Finding the pressure at which the elastic constant C12 of AlCo (CsCl type) is 169.07 GPa, within 2.00 GPa, took several PET-OMAD-S calculations in UPET, which I describe below. The settings open to us are 0, 3, 6, 9 and 12 GPa, and no other values can be run.

The first run, at 9 GPa, gave 158.20 GPa.

This was below the target, but with only one run I could not tell which direction to take, so I tried 6 GPa next and got 147.32 GPa.

On a straight line through the previous two points the target falls at about 12.0 GPa. Taking the nearest setting, 12 GPa, gave 169.31 GPa.

Since this lies within the tolerance, the search was complete after three runs.